## Searching among point defects in crystals that contain silicon for a given maximum gap near the Fermi level

Among 9 point defects in crystals that contain silicon, the aim was to find one with a maximum gap near the Fermi level of 1.06 eV, within 0.07 eV. Each candidate was calculated separately with PBEsol in GPAW 26.7.0. For each candidate, the distance to the site's neighbours was known from earlier calculations. The values were as follows.

```
candidate  crystal structure                                                            defect  mean distance to neighbours (Å)
Si5Ge                   C2/m                                        Sb-doped, cell of 36 atoms                             2.58
Si3N4                  Fd-3m                                                          4.17% Fe                             1.94
TiSiC2                P6_3mc                                        Ga-doped, cell of 32 atoms                             2.05
SiC                     Amm2  V-doped, +3% biaxial strain in the (001) plane, cell of 32 atoms                             2.05
ZrSiC2                   R3m                                        Nb-doped, cell of 28 atoms                             2.04
Si5SnC6                 P3m1                                                           16.7% N                             1.91
Si3Ge3N8                 P-6                                                           12.5% O                             1.94
SiGe5C6                 P31m                                         B-doped, cell of 36 atoms                             2.00
Si6Ge                     Cm                                        Sn-doped, cell of 28 atoms                             2.54
```

For point defects in crystals that contain silicon, earlier results had shown that a larger distance to the site's neighbours mostly went with a smaller maximum gap near the Fermi level. The next candidate was chosen with this in mind.

1. The first candidate was Si3N4 with 4.17% Fe, with a calculated maximum gap near the Fermi level of 1.39 eV.
2. The value was too high. The next candidate therefore had a larger distance to the site's neighbours: Ga-doped TiSiC2, with 2.05 Å, which gave 1.01 eV.

This identified the crystal that had been sought, so no more candidates were checked.